# Looking through crystals with the zinc-blende structure for a set value of minimum direct gap

Which of these 8 crystals with the zinc-blende structure comes to a minimum direct gap of 4.94 eV within 0.10 eV? Candidates are taken one at a time, with PBE0@PBE calculations in GPAW 26.7.0. Before these calculations, all structures were relaxed with PBEsol. For guidance, the known mean atomic mass of each candidate:

| candidate | mean atomic mass (u) |
|---|---|
| AlAs | 50.95 |
| InP | 72.90 |
| BSb | 66.28 |
| LiBr | 43.42 |
| AlP | 28.98 |
| BP | 20.89 |
| AlSb | 74.37 |
| AlN | 20.49 |

Among crystals with the zinc-blende structure, a higher mean atomic mass has mostly gone with a smaller minimum direct gap in earlier results. The search uses this as a guide.

The first candidate is BSb, and its minimum direct gap comes out as 4.18 eV. Too low. Moving to a lower mean atomic mass, we try AlAs (50.95 u), which gives 3.44 eV. The result for AlAs moved away from the target, against the rule of thumb, so mean atomic mass is not all that counts. The search goes on. As the result is below the target, the next candidate should have a lower mean atomic mass. AlP, at 28.98 u, comes out at 4.82 eV. A straight line through the last two results puts the target at a mean atomic mass of about 27.07 u. Of those left, BP (20.89 u) is nearest, and it gives 4.98 eV. This crystal meets the target of 4.94 eV, so no further candidates need checking.